Using PET-MAD-S 1.6 in UPET, we compute the shear modulus of 9 crystals that contain beryllium one by one until a candidate reaches 49 GPa within 1 GPa. For each candidate, the volume per atom is known from earlier calculations, as the following table shows.

```
candidate      structure  volume per atom (Å³)
La2Be3As2P2         Amm2                 23.13
Be6TeS5               Cm                 15.57
Be5HgTe6              Cm                 24.49
Zn6Be4Te6SeS3         Pm                 22.88
BeCd4Te5             R3m                 32.62
Zn3Be2Te3SeS          Pm                 23.21
BeHgS2             P-4m2                 19.51
Zn2BeSeS2           P3m1                 18.85
MgBeHg2Te4          P3m1                 31.85
```

The choice of candidates follows a trend seen in earlier results for crystals that contain beryllium. In these, a larger volume per atom usually comes with a lower shear modulus.

1. BeCd4Te5 comes first, with a calculated shear modulus of 14 GPa.
2. The result lies below the target, which points to Zn2BeSeS2 with its smaller volume per atom of 18.85 Å³. It yields 38 GPa.
3. This is too low, so we turn to a crystal with a smaller volume per atom: Be6TeS5, with a volume per atom of 15.57 Å³, gives 61 GPa.

After three runs, we close the search without a suitable crystal. To meet the target of 49 GPa, the crystal needs a volume per atom between 15.57 Å³ and 18.85 Å³ according to the data and the search rule. No remaining candidate falls in this interval, and Zn2BeSeS2 comes closest at 38 GPa.